Which of these 9 iron-doped crystals has a maximum gap near the Fermi level of 0.59 eV, give or take 0.04 eV? We go through them one by one, computing the maximum gap near the Fermi level with PBEsol in GPAW 26.7.0. Earlier calculations provide the distance to the site's neighbours for all of the candidates, collected in this table:

<table>
<tr><th>candidate</th><th>crystal structure</th><th>defect</th><th>mean distance to neighbours (Å)</th></tr>
<tr><td>KMnF3</td><td>cubic perovskite</td><td>Fe-doped, cell of 40 atoms</td><td>2.0646</td></tr>
<tr><td>MoS2</td><td>–</td><td>Fe-doped, sheet, cell of 36 atoms</td><td>2.2735</td></tr>
<tr><td>Cs2PtH6</td><td>Fm-3m</td><td>Fe-doped, cell of 36 atoms</td><td>1.5983</td></tr>
<tr><td>GeO2</td><td>P4_2/mnm</td><td>Fe-doped, cell of 24 atoms</td><td>1.8805</td></tr>
<tr><td>AlN</td><td>zinc blende</td><td>Fe-doped, cell of 54 atoms</td><td>1.9534</td></tr>
<tr><td>GaSe</td><td>–</td><td>Fe-doped, sheet, cell of 36 atoms</td><td>2.3489</td></tr>
<tr><td>MnF2</td><td>P4_2/mnm</td><td>Fe-doped, cell of 24 atoms</td><td>2.0838</td></tr>
<tr><td>CdTe</td><td>zinc blende</td><td>Fe-doped, cell of 32 atoms</td><td>2.5958</td></tr>
<tr><td>Cd4SeS3</td><td>P-43m</td><td>Fe-doped, cell of 32 atoms</td><td>2.3408</td></tr>
</table>

Among earlier results for iron-doped crystals, those with a larger distance to the site's neighbours mostly have a smaller maximum gap near the Fermi level, so that is what guides the choice here. Beginning with Fe-doped MnF2, we get a maximum gap near the Fermi level of 1.17 eV. The result is too high, so a crystal with a larger distance to the site's neighbours comes next: Fe-doped Cd4SeS3, with a distance to the site's neighbours of 2.3408 Å. It gives 0.66 eV. Following a straight line through the last two results lands at a distance to the site's neighbours near 2.3761 Å. Fe-doped GaSe, at 2.3489 Å, is the nearest remaining match, and it gives 0.60 eV. That settles it: this crystal is the one we were looking for.